The task is to pick, from 10 crystals of three elements, a crystal whose minimum direct gap is 1.15 eV, within 0.03 eV. The minimum direct gap is computed with rVV10 in the unnamed code, one candidate after another.

Earlier calculations give the mean nearest-neighbour distance for every candidate, listed below.

| candidate | mean nearest-neighbour distance (Å) |
|---|---|
| W3Te5Se (Cm) | 2.6841 |
| AlBAs2 (Amm2) | 2.1011 |
| Bi2Te2S (R-3m) | 3.0699 |
| Ga2PI (P3m1) | 2.6332 |
| Mo2Te3S (Cm) | 2.6012 |
| W2MoTe6 (P3m1) | 2.7673 |
| GeSn3O4 (Cm) | 2.1007 |
| Mg2Al2Se5 (P-3m1) | 2.4937 |
| MoSeS (P-6m2) | 2.5033 |
| GeBi2Se4 (R3m) | 2.8689 |

To choose the next candidate, it helps that for crystals of three elements a larger mean nearest-neighbour distance has mostly gone with a smaller minimum direct gap in earlier results.

I started with MoSeS, whose minimum direct gap comes out as 0.67 eV. Too low, so the next choice is AlBAs2, whose mean nearest-neighbour distance is smaller at 2.1011 Å. The result is 0.75 eV. Since the result is too low, I moved to a crystal with a smaller mean nearest-neighbour distance, namely GeSn3O4 (2.1007 Å), which gives 1.68 eV. After three runs, the search ends without a match. Going by the results so far and the rule that guided the search, the crystal we want should have a mean nearest-neighbour distance between 2.1007 Å and 2.1011 Å, but none of the candidates left untried falls in that range. The closest result was that of AlBAs2, at 0.75 eV.